### Change in volume per atom of Co2NiPtSi4 (Pm) as a function of pressure

Target: a change in volume per atom of -2.3 % for Co2NiPtSi4 (Pm), to within 0.1 %. Variable: pressure. Calculations: PBE, CP2K. Calculations are available only at 1.5, 3, 4.5 and 6 GPa.

Run 1: 6 GPa, result -3.0 %. The value from the first run, taken at the outermost setting, was too low. This left one side of the range open, and 3 GPa was tried next, with the result -1.6 %.

A straight line through the last two runs reaches the target at about 4.5 GPa. The nearest available setting is 4.5 GPa, which gives -2.3 %. This satisfies the tolerance for the target value -2.3 %, and the search ends after three runs.

The table below gives every run in chronological order.

| pressure (GPa) | change in volume (%) |
|---|---|
| 6 | -3.0 |
| 3 | -1.6 |
| 4.5 | -2.3 |